## Selection of single layers by ionisation energy

This entry searches 9 single layers for an ionisation energy of 5.34 eV, allowing a deviation of 0.03 eV. Each candidate is calculated separately with PW91 in VASP. These calculations start from structures that had been relaxed with PBEsol. Earlier calculations provide the band gap for every candidate. These values are given in the following table.

| candidate | band gap (eV) |
|---|---|
| MgGeI4 | 2.463 |
| AlClO | 5.937 |
| ZnGeI4 | 1.597 |
| MoTe2 | 1.218 |
| CdGeI4 | 1.992 |
| Al4Ga2Se5S | 2.180 |
| MoSe2 | 1.585 |
| HgGeI4 | 1.018 |
| In12TeSe10S | 1.737 |

For single layers, previous results indicate that the ionisation energy is mostly higher where the band gap is larger. The choice of the next candidate is based on this trend.

The first candidate is AlClO, for which the ionisation energy comes out as 7.93 eV. This is too high, so a crystal with a smaller band gap is taken next: MoTe2, whose band gap is 1.218 eV. It gives 4.92 eV. Drawing a straight line through the last two points, one expects the target at a band gap of roughly 1.876 eV. CdGeI4, with 1.992 eV, lies nearest to this and yields 5.86 eV. According to a linear estimate, a band gap of approximately 1.564 eV should meet the target. The nearest of the remaining crystals is MoSe2, whose band gap is 1.585 eV, and the calculation gives 5.36 eV. This crystal therefore meets the requirement, and the search ends.